For CaF2 (fluorite), the isotopically pure lattice thermal conductivity at 300 K is to reach 10.58 W/(m K), within 0.20 W/(m K). The biaxial strain in the (001) plane needed for this is found with PBEsol calculations in GPAW. The calculations cover only the settings -3, -2, -1 and 0 %.

The first run, at -2 %, gives 11.94 W/(m K). The result is too high, but one run cannot show which way to move. A second run at -3 % gives 13.29 W/(m K). A linear estimate from the last two runs puts the target near -1.0 %. The closest available setting is -1 %, which gives 10.68 W/(m K). This lies close enough to the target of 10.58 W/(m K). The search stops after three runs.